### Finding the biaxial strain in the (001) plane at which GaIn3Sb2As2 (Fmm2) reaches a target volume per atom

The goal is a volume per atom of 29.628 Å³ for GaIn3Sb2As2 (Fmm2), within 0.040 Å³, by adjusting the biaxial strain in the (001) plane. The runs below were done with PET-MAD-S 1.6 in UPET 0.3.1. Of all the settings one might want, only -1.5, -0.75, 0, +0.75 and +1.5 % can actually be computed.

The first calculation is at 0 % and yields 30.019 Å³. So far the result is too high, and because stretching a crystal usually gives it more volume, the search moves to -0.75 %. That run gives 29.831 Å³. A linear estimate based on the last two runs suggests -1.56 %. The closest setting is -1.5 %, and the calculation there gives 29.614 Å³. This result is close enough to 29.628 Å³, and the search ends after three runs.